Among 12 crystals that contain lithium, the search looks for one whose effective hole mass comes to 0.806 mₑ, give or take 0.100 mₑ, calculating candidates one by one with PBEsol in Quantum ESPRESSO.

Each candidate's minimum direct gap has been calculated before, and those values are collected below.

```json
[
  {"candidate": "LiNb2HO6", "structure": "R3", "minimum direct gap (eV)": 3.2},
  {"candidate": "LiSbS2", "structure": "R-3m", "minimum direct gap (eV)": 0.9},
  {"candidate": "Li2AgCl3", "structure": "Immm", "minimum direct gap (eV)": 3.5},
  {"candidate": "Li6NCl3", "structure": "P-3m1", "minimum direct gap (eV)": 2.2},
  {"candidate": "LiTaO2", "structure": "P6_3/mmc", "minimum direct gap (eV)": 1.9},
  {"candidate": "LiHF2", "structure": "R-3m", "minimum direct gap (eV)": 8.3},
  {"candidate": "LiTiAlPd", "structure": "F-43m", "minimum direct gap (eV)": 1.3},
  {"candidate": "SrLiP", "structure": "P-62m", "minimum direct gap (eV)": 1.2},
  {"candidate": "Li3VTe3S", "structure": "R3m", "minimum direct gap (eV)": 1.2},
  {"candidate": "NaLiH4N2", "structure": "Fdd2", "minimum direct gap (eV)": 2.2},
  {"candidate": "Li2O", "structure": "Pn-3m", "minimum direct gap (eV)": 3.2},
  {"candidate": "LiTa2CuO6", "structure": "R3", "minimum direct gap (eV)": 1.2}
]
```

Past results for crystals that contain lithium suggest that a larger minimum direct gap mostly comes with a larger effective hole mass. The search leans on that tendency when picking candidates. First in line is LiTa2CuO6, with a calculated effective hole mass of 3.251 mₑ. Since the value is above the target, the search moves to a crystal with a smaller minimum direct gap, namely LiSbS2 (0.9 eV), which gives 0.856 mₑ. This is within the tolerance of the target value, so this crystal is the answer.